Search over strain along [100] under uniaxial stress for Al5As3P2 (I-4m2): the transverse strain should come to -0.519 % within 0.050 %. Calculations: PBEsol, SIESTA 5.4.2. The available settings are -2, -1, +1 and +2 %, and no runs can be made at other values.

At -1 % the calculation gives 0.255 %. Current value: too high. It is known that a crystal that is stretched in one direction usually shrinks across it. This points to +2 % as the next setting, and it gives -0.524 %. That lies close enough to the target of -0.519 %, and the search stops here after two runs.